At what pressure does the lattice parameter a of HfTiSe4 (P-4m2) reach 4.394 Å, within 0.004 Å? Calculations with PET-OMAD-S in UPET 0.3.1 answer the question. The calculations could be run only at 0, 2, 4 and 6 GPa.

The search begins at 0 GPa, which gives 4.474 Å. So far the value is too high. Physics tells us that pressure usually shortens the lattice parameters. That points the search toward 4 GPa. The run there gives 4.420 Å. The last two runs define a straight line. It hits the target at roughly 5.9 GPa. At 6 GPa, the nearest setting, the value is 4.395 Å. This meets the target closely enough, and the search ends.

The table that follows sums up the runs, from first to last.

| pressure (GPa) | a (Å) |
|---|---|
| 0 | 4.474 |
| 4 | 4.420 |
| 6 | 4.395 |